## Which of the crystals that contain magnesium has the wanted formation energy

Among 12 crystals that contain magnesium, one with a formation energy of -1.092 eV/atom is wanted. Results within 0.100 eV/atom count as a match. The formation energy comes from SevenNet-0 calculations in SevenNet, done for one candidate after another. The mean atomic mass is already known for every candidate. It is listed in the table below.

| candidate | structure | mean atomic mass (u) |
|---|---|---|
| Mg5CdO6 | Cm | 27.49 |
| Sr2CaMgF8 | I4/mmm | 32.63 |
| Mg2TeS | R3m | 52.07 |
| Sr3MgHF7 | Amm2 | 35.10 |
| MgGe2SnN4 | Cm | 43.04 |
| MgSiN2 | Pna2_1 | 20.10 |
| Mg4ZnO5 | R-3m | 24.26 |
| MgCdSiGeO6 | R3 | 33.34 |
| Li2MgAg | Pmma | 36.51 |
| MgTe | NiAs type | 75.95 |
| BaCaLiMgZn2 | Pm | 56.57 |
| Mg2SiSnN4 | Pc | 31.43 |

Among crystals that contain magnesium, a higher mean atomic mass mostly goes with a higher formation energy. This is known from earlier results. It helps us choose the next candidate. The first candidate is Sr3MgHF7. Its formation energy comes out as -3.286 eV/atom. Since the value is too low, the search moves to a higher mean atomic mass. The next candidate is BaCaLiMgZn2, with 56.57 u. It gives -0.151 eV/atom. Following a linear estimate, the target should lie at a mean atomic mass of about 50.13 u. No remaining crystal is closer to this than Mg2TeS, at 52.07 u. Its result is -1.103 eV/atom. The result lies within the tolerance. This crystal is the answer, found after three runs.